The aim here is to find the share of Bi replaced by Se at which GaBi (zinc blende) attains a lattice parameter a of 6.350 Å, to within 0.003 Å. The answer comes from calculations with WC, run in SIESTA 5.4.2. Within this study, a crystal can be computed at 0, 6.25, 12.5 and 25 % only.

The search begins at 25 %, where the result is 6.314 Å. With the extreme setting of the first run giving too low a result, every remaining candidate lay on a single side of it. Of these, 12.5 % was tried next, and the calculation returned 6.350 Å. With this result inside the tolerance, the search is complete after two runs.